Which strain along [100] under uniaxial stress gives Y3Sc2InN6 (P2/m) a volume per atom of 13.08 Å³? We accept results within 0.01 Å³. The calculations use UPET with PET-OMat-S+D3(BJ). The available settings are -1.5, -0.75, 0, +0.75 and +1.5 %. Runs at any other setting are not possible.

The first setting is +0.75 %. It gives 13.14 Å³. From physics we know that stretching a crystal usually gives it more volume. The current value is too high, so we move to -0.75 %. The result is 13.02 Å³. We draw a straight line through the last two results. It meets the target near 0.00 %. We run at 0 %, the closest setting, and get 13.08 Å³. The value matches 13.08 Å³ within the tolerance, and no further run is needed.